To find which of 15 point defects in crystals that contain gallium reaches a change in volume per atom of 1.472 % (within 0.200 %), candidates were run one by one with PBE+D3(BJ) in the unnamed code.

Earlier calculations give the distance to the site's neighbours for every candidate, as listed below.

| candidate | crystal structure | defect | mean distance to neighbours (Å) |
|---|---|---|---|
| GaCuS2 | Pmn2_1 | Br-doped, cell of 32 atoms | 2.7216 |
| Ga2In2TeSe3 | R3m | Bi-doped, cell of 32 atoms | 2.6904 |
| GaInSe2 | Pm | Cd-doped, cell of 32 atoms | 2.6626 |
| Ga3InTeSe3 | P3m1 | Al-doped, cell of 32 atoms | 2.4745 |
| Ga2In2Se3S | P3m1 | 8.33% As | 2.4363 |
| GaIn3Se3S | P3m1 | P-doped, cell of 32 atoms | 2.4978 |
| Ga2TeSe | P3m1 | 8.33% As | 2.4606 |
| GaSe | R3m | P-doped, +2% biaxial strain in the (0001) plane, cell of 28 atoms | 2.3516 |
| Ga4Te2SeS | P3m1 | Si-doped, cell of 32 atoms | 2.5412 |
| GaIn3Se4 | P3m1 | Sn-doped, cell of 32 atoms | 2.7651 |
| GaIn3S4 | P3m1 | Cd-doped, cell of 32 atoms | 2.5807 |
| Ga3InSeS3 | P3m1 | I-doped, cell of 32 atoms | 2.8126 |
| GaTlTeSe | P-6m2 | As-doped, cell of 32 atoms | 2.4621 |
| Ga8Te2Se3S3 | P3m1 | Ge-doped, cell of 48 atoms | 2.6280 |
| Ga3InTe2Se2 | P3m1 | I-doped, cell of 32 atoms | 2.9533 |

Within point defects in crystals that contain gallium, the distance to the site's neighbours and the change in volume per atom have tended to rise together: those with a larger distance to the site's neighbours mostly have a larger change in volume per atom. This informs the choice. Cd-doped GaInSe2 was calculated first and gives 0.347 %. The value is below target. A larger distance to the site's neighbours should help, so Sn-doped GaIn3Se4 (distance to the site's neighbours 2.7651 Å) was run next and gives 1.735 %. Drawing a straight line through the last two points places the target near a distance to the site's neighbours of 2.7457 Å. Br-doped GaCuS2 (2.7216 Å) is nearest among those left and gives 2.907 %. The result for Br-doped GaCuS2 moved away from the target, against the rule of thumb, so distance to the site's neighbours is not all that counts. The search continues. With the result too high, the search moves to Bi-doped Ga2In2TeSe3, whose distance to the site's neighbours is 2.6904 Å, a smaller value. It yields 1.441 %. This is the crystal the search was looking for, so it ends here.